Which of 9 crystals of space group I-4m2 has an effective hole mass of 0.46 mₑ, within 0.01 mₑ? To answer this, the effective hole mass is calculated with PBEsol in VASP for one candidate after another. Previous calculations provide the minimum direct gap for all candidates, summarised here.

| candidate | minimum direct gap (eV) |
|---|---|
| AlB2AsP2 | 0.554 |
| Al2InN3 | 1.721 |
| Zn3Se2S | 1.436 |
| ScSnSe2I | 0.537 |
| Si4GeC5 | 1.449 |
| ScAlIn2N4 | 1.188 |
| Zn2PbSeS2 | 1.288 |
| Al2InSbAs2 | 0.618 |
| Al2In3As5 | 0.339 |

The selection is guided by a trend seen in earlier results for crystals of space group I-4m2: a larger minimum direct gap mostly comes with a larger effective hole mass.

1. The first candidate is Al2InSbAs2, and its effective hole mass comes out at 0.13 mₑ.
2. This is too low, so the next candidate has a larger minimum direct gap: Zn2PbSeS2, whose minimum direct gap is 1.288 eV. It gives 0.39 mₑ.
3. From the last two results, a straight line reaches the target at a minimum direct gap of roughly 1.468 eV. The remaining candidate closest to this is Si4GeC5, at 1.449 eV, and it gives 0.46 mₑ.

This is the crystal the search was looking for.